The search covers 11 crystals of space group P3m1 that contain nitrogen and seeks a minimum optical phonon frequency of 58.80 cm⁻¹, within 5.00 cm⁻¹, using PBE+D3(BJ) in VASP for one candidate after another. For each candidate, the volume per atom is already known from earlier calculations:

```
candidate  volume per atom (Å³)
MgSnN2                   14.070
ZnHgNCl                  21.154
ZnPbNCl                  22.587
GaInN2                   13.610
SiPbN2                   14.992
Zn2BrN                   17.740
ZnSiN2                   10.496
AlGaPN                   15.242
MgSiN2                   10.790
MgGeN2                   11.992
Zn2IN                    19.599
```

In earlier results for crystals of space group P3m1 that contain nitrogen, the minimum optical phonon frequency is mostly lower when the volume per atom is larger. The candidates are chosen with this in mind.

The first candidate is ZnHgNCl. Its minimum optical phonon frequency is 43.79 cm⁻¹.

That is too low, so the next candidate has a smaller volume per atom: Zn2IN, with a volume per atom of 19.599 Å³. It gives 60.80 cm⁻¹.

The crystal therefore fits the target, which ends the search.